Selection among bismuth-doped crystals by substitution energy

To identify which of 11 bismuth-doped crystals has a substitution energy of 5.278 eV within 0.300 eV, we compute the substitution energy of individual candidates sequentially with PBE in VASP 6.6.1.

Previously calculated values of the distance to the site's neighbours are available for all candidates and are reported in the table that follows.

| candidate | crystal structure | defect | mean distance to neighbours (Å) |
|---|---|---|---|
| ZnS | wurtzite | Bi-doped, cell of 36 atoms | 2.638 |
| CaMgF4 | P4/mmm | Bi-doped, cell of 24 atoms | 2.492 |
| SnPb2S3 | P-3m1 | Bi-doped, cell of 24 atoms | 2.912 |
| MgCu4Sn | F-43m | Bi-doped, cell of 24 atoms | 3.031 |
| MoN | P6_3/mmc | Bi-doped, cell of 32 atoms | 2.437 |
| In3SbP2 | P3m1 | Bi-doped, cell of 24 atoms | 2.866 |
| LiInMo3O8 | P3m1 | Bi-doped, cell of 26 atoms | 2.265 |
| Ba2SrTi3O9 | P3m1 | Bi-doped, cell of 30 atoms | 2.156 |
| HfN | rock salt | Bi-doped, cell of 32 atoms | 2.382 |
| IrTeSe | R3 | Bi-doped, cell of 24 atoms | 2.759 |
| Si3GeO8 | Cmmm | Bi-doped, cell of 24 atoms | 2.313 |

Within bismuth-doped crystals, a larger distance to the site's neighbours has mostly been found together with a lower substitution energy in previous results, and this observation informs which candidate is examined next. For the first candidate, Bi-doped In3SbP2, the calculation yields 0.447 eV. The result being too low, the search proceeds to Bi-doped MoN, whose distance to the site's neighbours of 2.437 Å is smaller. It returns 5.272 eV. Accordingly, this is the crystal in question, and the search ends here.